**Biaxial strain in the (001) plane and the minimum direct gap of Ta2O5 (Pmm2)**

Search log for Ta2O5 (Pmm2): which biaxial strain in the (001) plane gives a minimum direct gap of 2.675 eV, with a tolerance of 0.010 eV? Each point is an RPBE calculation in SIESTA. Relaxation of the structures was done separately, with PBE, ahead of these runs. Only -1, 0, +1 and +2 % are available as settings for the runs.

Starting point 0 % yields 2.640 eV.

The value lies below the target. Since one run cannot tell which direction helps, a second is made at +2 %, with 2.458 eV.

Next comes −1 %, on the other side, because the previous step led away from the target. It yields 2.697 eV.

Search ends without a match. The target of 2.675 eV lies between the results for −1 % and 0 %, which are neighbouring settings, but neither is within tolerance. Closest is −1 % at 2.697 eV. A straight line between the two results reaches the target at about −0.6 %.